We want to find the pressure that brings the change in volume per atom of LuYGaN3 (Imm2) to -3.3 %, with a tolerance of 0.2 %, using PET-OMat-S calculations in UPET. The setting cannot be varied freely here, because results can be obtained at 3, 6, 9 and 12 GPa and at no other values.

Our first run is made at 12 GPa, and it gives -6.2 %. The first run sat at the very edge of the available settings, and its value came out too low. That leaves only one direction in which to move, so the next run uses 6 GPa. The result is -3.4 %. This falls within the tolerance, and with it the search ends after two runs in all.